# Which thickness of a film with (11-20) faces gives TeO3 (R-3c) the band gap we want

So for TeO3 (R-3c), we're looking for the thickness of a film with (11-20) faces where the band gap comes out at 0.17 eV, within 0.03 eV. The runs are PBE, done in Quantum ESPRESSO. Runs are possible at 5.1, 7.6, 10.1 and 12.6 Å. That's the full list.

First run: 10.1 Å. Result: 0.30 eV.

The value is too high. To see which way it moves, we need a second run. At 5.1 Å it's 0.87 eV.

The value went the wrong way. So we switch sides and run 12.6 Å. That comes out at 0.18 eV.

That is within the tolerance. We stop here.

Here is the full list of runs, in the order they were done.

| thickness (Å) | band gap (eV) |
|---|---|
| 10.1 | 0.30 |
| 5.1 | 0.87 |
| 12.6 | 0.18 |